Adjusting the biaxial strain in the (0001) plane to set the volume per atom of Ru4Si3Ge (R3)

We sought the biaxial strain in the (0001) plane at which the volume per atom of Ru4Si3Ge (R3) reaches 12.63 Å³, within 0.04 Å³, using PBEsol calculations in GPAW. Runs can be carried out only at -4.5, -3, -1.5 and 0 %, with no intermediate settings.

Starting at 0 %, we obtain 13.23 Å³. It is known that stretching a crystal usually gives it more volume. As the value reached so far is too high, the search moves to the side this points to, where −3 % gives 12.73 Å³.

The value approaches the target but does not yet reach it. Going further, to −4.5 %, gives 12.51 Å³. Although the target of 12.63 Å³ falls between the results for −4.5 % and −3 %, which are neighbours among the available settings, neither lies within the tolerance. We therefore report −3 % as the closest setting, with 12.73 Å³. A straight line through the two results crosses the target at about −3.7 %.